The question here is which biaxial strain in the (010) plane gives Nb2WMoSe8 (Pmm2) a mean nearest-neighbour distance of 2.5593 Å, within 0.0006 Å. It is answered by a series of rev-vdW-DF2 calculations in VASP. Calculations are available only at the settings -1, -0.5, 0, +0.5 and +1 %.

At +0.5 %, the first calculation yields 2.5623 Å. At this stage the value was too high. It is known that stretching a crystal usually moves its atoms apart. The search therefore turned to -0.5 %, and the result was 2.5565 Å. A straight line through the last two runs reaches the target at about -0.02 %. The nearest available setting is 0 %, which gives 2.5595 Å. That result is within the tolerance, and the search is complete after three runs.